## Finding the biaxial strain in the (0001) plane that sets the band gap of Al4Se3S (P3m1)

For Al4Se3S (P3m1), the biaxial strain in the (0001) plane is changed until the band gap is 2.02 eV, within 0.01 eV. All runs are done with G0W0@PBE in VASP 6.6.1. Relaxation of the structures was done earlier, with PBE+D3(BJ). Only the values -0.8, 0, +0.8 and +1.6 % can be sampled in the calculations.

At 0 %, the first run gives 2.12 eV.

The value is too high. A second run, at +0.8 %, is needed to see which way to go. It gives 2.07 eV.

The last two runs, joined by a straight line, point to about +1.60 %. At +1.6 %, the nearest available setting, the result is 2.02 eV.

This meets the target of 2.02 eV within the tolerance. The search ends.